# Minimum direct gap of C (diamond) as a function of thickness of a hydrogen-capped film with (110) faces

The task: find the thickness of a hydrogen-capped film with (110) faces at which the minimum direct gap of C (diamond) comes to 6.94 eV, within 0.04 eV. The runs use SCC-DFTB+LJ in DFTB+. For this search, the available settings are 5, 10.1, 15.1 and 20.1 Å. Values in between cannot be calculated.

At 15.1 Å, the first run gives 7.01 eV.

The result is too high. One run says nothing about direction. So 20.1 Å is tried. The result is 6.92 eV.

It meets the tolerance. In total the search took two runs.